Using r2SCAN in VASP, we look for the biaxial strain in the (11-20) plane at which CdS (wurtzite) reaches a phonon-limited hole mobility at 300 K normal to the strained plane of 38.63 cm²/(V s), allowing a deviation of 2.00 cm²/(V s). The mobility also draws on other calculations: HSE06 bands from VASP, and GGA electron–phonon couplings from Quantum ESPRESSO. The calculations can only be run at the following settings: 0, +0.5, +1 and +1.5 %.

Our first run is at 0 %. It gives 26.09 cm²/(V s). Since the first run, made at the end of the range, gave a value that was too low, every setting that could raise it lies on the same side. We take +1 % next and find 53.61 cm²/(V s). The linear estimate from the last two runs is about +0.46 %. The nearest available setting is +0.5 %, and there the value is 39.13 cm²/(V s). This agrees with the target within the tolerance, which concludes the search.